# Finding the strain along [110] under uniaxial stress that gives Mg2Pb (antifluorite) a chosen uniaxial stress

Target: a uniaxial stress of −1.68 GPa for Mg2Pb (antifluorite), within 0.10 GPa. The setting to vary is the strain along [110] under uniaxial stress. All runs use r2SCAN+D3(BJ) in VASP. The search is limited to -2, -1, +1 and +2 %. Runs cannot be made at any other setting.

The opening run uses −1 %. It yields −0.80 GPa. So far the result is too high. Since more stretching needs more tensile stress, the search moves to −2 %. That run gives −1.62 GPa. The target is met. The search ends here, after two runs.